Setting the density of TiAl6Mo (P4/mmm) by strain along [001] under uniaxial stress

The target is a density of 4.093 g/cm³ for TiAl6Mo (P4/mmm), within 0.006 g/cm³. To find the strain along [001] under uniaxial stress that gives it, runs with PBE in GPAW were made. Calculations can only be run at -1, 0, +1 and +2 %.

Starting at +2 %, the calculation yields 4.050 g/cm³. Because stretching a crystal usually lowers its density, a value that is too low calls for a move toward +1 %. The run there gives 4.077 g/cm³. The last two runs, joined by a straight line, point to about +0.4 %. Taking the nearest setting, 0 %, gives 4.105 g/cm³. Neither 0 % nor +1 % comes within the tolerance, although their results enclose 4.093 g/cm³ and no setting lies between them. Of the two, 0 % is closer, with 4.105 g/cm³. Interpolating linearly gives about +0.4 % as the point where 4.093 g/cm³ would be reached.